The search covers 13 crystals of space group Pm. Target: a minimum direct gap of 0.834 eV, within 0.030 eV. Each run is one LDA calculation in PySCF 2.15.1 for one candidate. The atomic positions and cells were first relaxed with rev-vdW-DF2.

The table below gives the mean atomic mass of all candidates. These values are known beforehand.

```
candidate    mean atomic mass (u)
Mo4Te5Se3                  104.89
Sn4SeS3                     81.25
Ge3SnTeSe3                  87.64
Sn4Se3S                     92.98
W2Mo2Te7Se                 127.65
Sn4TeSe2S                   99.06
W4Te7S                     138.38
Ge2Bi3SbTe8                136.77
Ge4TeSeS2                   70.15
Ge4SeS3                     58.21
Ge4Se3S                     69.94
SnPb3Te2Se2                144.18
Mo4Se7S                     80.72
```

For crystals of space group Pm, a higher mean atomic mass mostly means a smaller minimum direct gap. We use this to choose the next candidate.

The first candidate is Ge4Se3S. Its minimum direct gap comes out at 0.917 eV.

This is too high. So the next crystal should have a higher mean atomic mass. We take Mo4Se7S, with mean atomic mass 80.72 u. It gives 1.085 eV.

The result for Mo4Se7S moved away from the target. This goes against the rule of thumb. So mean atomic mass is not all that counts. The search goes on. Since the result is too high, we choose a crystal with a higher mean atomic mass. This is Mo4Te5Se3, at 104.89 u. Its result is 0.853 eV.

So the search ends with this crystal, close enough to 0.834 eV.